## Computational screening of crystals of space group P4/mmm that contain oxygen by mean nearest-neighbour distance

Among 11 crystals of space group P4/mmm that contain oxygen, we search for one with a mean nearest-neighbour distance of 2.12 Å within 0.01 Å. Candidates are computed one by one using PBE in VASP 6.6.1.

For every candidate, mean atomic mass is known in advance:

```
candidate   mean atomic mass (u)
BaCaNb2O6                   45.9
V6Cu2CO                     46.1
Ba3Hf2SnO9                  68.8
CaOsSeO2                    68.3
Y2MnFeO6                    38.5
NaLaHf2O6                   61.5
Ba2HfReO6                   73.5
In2CO                       64.4
Cr2MoO9                     28.7
WGeO4                       53.4
La2PtSiO6                   59.7
```

Among crystals of space group P4/mmm that contain oxygen, a higher mean atomic mass has mostly gone with a larger mean nearest-neighbour distance in earlier results. The choice of candidates follows this trend.

First in line is Ba3Hf2SnO9, with a mean nearest-neighbour distance of 2.27 Å.

Next is WGeO4, whose mean atomic mass of 53.4 u is lower. Its result is 2.12 Å.

Matching the target of 2.12 Å, this crystal is the one sought, found after two runs.